Which of 10 films with (10-10) faces that contain silver has a surface energy of 0.64 J/m², within 0.03 J/m²? We calculated the surface energy with PET-OMat-S in UPET, one candidate at a time. For each candidate, the mean nearest-neighbour distance is already available from earlier calculations and is given in the table below.

| candidate | crystal structure | film | mean nearest-neighbour distance (Å) |
|---|---|---|---|
| Ca3Ag3SbAs2(10-10) | P-62m | 12.5 Å | 2.81 |
| InAg3(10-10) | P-3m1 | 10.4 Å | 2.90 |
| ScAgGe(10-10) | P-62m | 3.9 Å | 2.69 |
| AgPtBi2(10-10) | P-3m1 | 3.8 Å | 2.80 |
| Cu2Ag(10-10) | P-3m1 | 9.3 Å | 2.55 |
| YAgPb(10-10) | P-62m | 19.6 Å | 3.00 |
| CoAg(10-10) | R-3m | 3.9 Å | 2.50 |
| CrAgO2(10-10) | R-3m | 5.2 Å | 1.94 |
| AlAg(10-10) | P-3m1 | 7.7 Å | 2.69 |
| MgAl2AgAu2(10-10) | P-3m1 | 15.5 Å | 2.67 |

For films with (10-10) faces that contain silver, earlier results indicate that the surface energy is mostly lower where the mean nearest-neighbour distance is larger. The search made use of this relation. The search started with InAg3(10-10), whose surface energy comes out as 0.41 J/m². As the result falls short of the target, we turned to a crystal with a smaller mean nearest-neighbour distance, namely ScAgGe(10-10) (2.69 Å), which yields 1.19 J/m². Linear estimation from the two most recent results points to a mean nearest-neighbour distance of about 2.84 Å. Among the remaining crystals, Ca3Ag3SbAs2(10-10), with 2.81 Å, is closest and gave 0.80 J/m². The search concluded without a match. On the basis of the results obtained and the rule that guided the selection, the desired crystal should have a mean nearest-neighbour distance between 2.81 Å and 2.90 Å, but none of the untried candidates falls within this interval. The closest result was that of Ca3Ag3SbAs2(10-10), at 0.80 J/m².